Which of these 9 crystals of space group R-3m has a net spin moment per atom of 1.12 μB, within 0.04 μB? I calculated the net spin moment per atom one candidate at a time with revTPSS in VASP. All structures come from an earlier relaxation with PBEsol.

For each candidate, the density of states near the Fermi level from earlier calculations is as follows.

| candidate | DOS within 0.2 eV of the Fermi level (states/eV per atom) |
|---|---|
| FeNi3 | 1.08 |
| Al3Co | 0.46 |
| FePt3 | 0.95 |
| InCo3BiS2 | 0.34 |
| TlCuF4 | 0.57 |
| NiCu2Ag | 0.53 |
| FePd3 | 0.90 |
| FeCo3 | 0.90 |
| Co2Cu3 | 0.48 |

Past results on crystals of space group R-3m point one way. A higher density of states near the Fermi level usually comes with a larger net spin moment per atom, and that helps decide what to try.

FePd3 goes first and comes out at 0.98 μB. That's too low, so next is a crystal with a higher density of states near the Fermi level: FePt3, at 0.95 states/eV per atom. It gives 0.91 μB. With FePt3, the result moved off target despite its density of states near the Fermi level. The search goes on. Because the result lies below the target, the choice falls on a crystal with a higher density of states near the Fermi level, namely FeNi3 (1.08 states/eV per atom). The calculated value is 1.13 μB. That matches the target of 1.12 μB, and the search is done after three runs.